This part asks at which biaxial strain in the (001) plane the mean nearest-neighbour distance of Si5GeN8 (Pm) comes to 1.7398 Å, with a tolerance of 0.0020 Å. To answer this, calculations were run with PBE in VASP 6.6.1. Calculations can only be carried out at the following settings: -3, -1.5, 0, +1.5 and +3 %.

The value at +1.5 %, the first setting tried, is 1.7555 Å. The current result is too high. From physics it is known that stretching a crystal usually moves its atoms apart. Following this, the next run used -1.5 % and gave 1.7404 Å. This result is close enough to the target of 1.7398 Å, and the search stops after two runs.